**Finding the pressure at which TaPtSe4 (C2/m) reaches a target lattice parameter b**

Target: a lattice parameter b of 3.5653 Å ± 0.0030 Å for TaPtSe4 (C2/m). Runs with LDA in SIESTA vary the pressure until the target is met. Runs are possible only at 0, 1, 2, 3 and 4 GPa.

The first run, at 0 GPa, gives 3.6026 Å. The current result is too high. It is known that pressure usually shortens the lattice parameters. This points to 1 GPa, which gives 3.5888 Å.

The linear estimate from the last two runs is about 2.7 GPa. We run at 3 GPa, the closest available setting, and get 3.5637 Å. That is within the tolerance. The search ends after three runs.